At what biaxial strain in the (110) plane does the minimum direct gap of TiO2 (P4_2/mnm) come to 1.92 eV, within 0.01 eV? Calculations with PBEsol in ABINIT provide the answer. I could run the calculations only at the following settings: -3, -1.5, 0, +1.5 and +3 %.

A first run at +3 % resulted in 1.77 eV.

At the extreme setting used first, the result came out too low. This left settings on one side only, and the following run, at 0 %, gave 1.85 eV.

From a straight line through the previous two runs, I estimated about -2.6 %. The nearest setting available was -3 %, where the value came out as 1.92 eV.

With this value inside the tolerance, I ended the search, having made three runs.